Among 9 crystals of three elements, which one reaches an effective hole mass of 1.38 mₑ, within 0.05 mₑ? We calculate the effective hole mass with PW91 in VASP 6.6.1, candidate by candidate.

The band gap of every candidate is known from earlier calculations. Here they are.

| candidate | structure | band gap (eV) |
|---|---|---|
| SiGe3O8 | P2/m | 1.7 |
| Na3LiI4 | P-43m | 3.9 |
| Al3In2Sb5 | R3m | 0.3 |
| TiSiO4 | Cmmm | 1.1 |
| SiGeO4 | Cmmm | 2.6 |
| YTaO4 | P-4m2 | 2.4 |
| Al2AsP | Cm | 1.5 |
| CdPb5Te6 | C2/m | 0.6 |
| AlGaS3 | R3c | 1.4 |

For crystals of three elements, band gap and effective hole mass tend to rise together. A larger band gap mostly means a larger effective hole mass. This trend steers the search.

We calculate SiGeO4 first. Its effective hole mass is 1.32 mₑ. Too low. The next choice is Na3LiI4, whose band gap is larger, at 3.9 eV. Its result is 1.39 mₑ. That crystal meets the target of 1.38 mₑ. The search ends after two runs.